For MoS2 (P6_3/mmc), the biaxial strain in the (0001) plane is sought at which the maximum zone-centre phonon frequency without LO shift comes to 469.00 cm⁻¹ within 0.90 cm⁻¹. The runs use PBE+D3(BJ) in VASP 6.6.1. Calculations are available only at the following settings: 0, +1.2, +2.4 and +3.6 %.

At +3.6 %, the first run yields 451.92 cm⁻¹. Since the first run sat at the edge of the available settings and fell short, the next run uses +1.2 % from the remaining side. The result is 464.25 cm⁻¹.

Drawing a straight line through the last two results puts the target near +0.3 %. At 0 %, the nearest setting, the value is 469.47 cm⁻¹. The result meets the target of 469.00 cm⁻¹ within the tolerance, so no further run is needed. The search took three runs.

The runs described above are listed below in the order in which they were made.

```json
[
  {"strain (%)": 3.6, "max. phonon at Γ, no LO shift (cm⁻¹)": 451.92},
  {"strain (%)": 1.2, "max. phonon at Γ, no LO shift (cm⁻¹)": 464.25},
  {"strain (%)": 0, "max. phonon at Γ, no LO shift (cm⁻¹)": 469.47}
]
```